### Screening crystals that contain tin for a target band gap

For 13 crystals that contain tin, the aim is to find one with a band gap of 0.94 eV (tolerance 0.10 eV). The band gap was obtained one candidate at a time, using PBEsol in Quantum ESPRESSO. For each candidate, formation energy is already known from earlier calculations and is listed here:

| candidate | formation energy (eV/atom) |
|---|---|
| Sn2SN2 (Immm) | 0.0815 |
| MnCoSn2 (P2/m) | -0.0716 |
| Na2ZnSnO4 (P1) | -1.6687 |
| SnPb3F8 (Pm-3m) | -2.3133 |
| V3Sn (Pm-3n) | -0.1126 |
| Ge3Sn (P3m1) | 0.0551 |
| Mg2ZrSnO6 (I4/m) | -2.3502 |
| Sn4SeSO6 (R3m) | -1.2553 |
| BaTiSnPbO6 (I-4) | -2.3453 |
| Nb2SnO6 (P-3m1) | -2.2530 |
| Tl2Ag2SnS4 (Ibam) | -0.2860 |
| NaLaSn2O6 (P4/mmm) | -2.1628 |
| Cd2SiSnP4 (I-4) | -0.1515 |

For crystals that contain tin, earlier results show that a higher formation energy mostly goes with a smaller band gap. This was used to guide the choice. The search begins with V3Sn. Its band gap comes out as 0.00 eV. As the result is below the target, Sn4SeSO6 was chosen next for its lower formation energy (-1.2553 eV/atom). This gives 1.63 eV. The value is too high. A candidate with a higher formation energy, Tl2Ag2SnS4 at -0.2860 eV/atom, was calculated next and yields 0.97 eV. The search therefore stops here, since this is the crystal that was sought.